For NaBr (rock salt), we look for the pressure that gives a Young's modulus of 45.8 GPa within 1.0 GPa, using PBEsol calculations in VASP. The setup permits runs at 0, 2, 4 and 6 GPa. No intermediate or further settings enter the calculation.

Starting at 2 GPa, we find 39.1 GPa.

The result falls short of the target. We test 0 GPa to learn which way the value moves and get 31.2 GPa.

Drawing a straight line through the last two results, we expect the target at about 3.7 GPa. The run at 4 GPa, the nearest setting, yields 45.2 GPa.

This is close enough to the target of 45.8 GPa, and the protocol ends after three runs.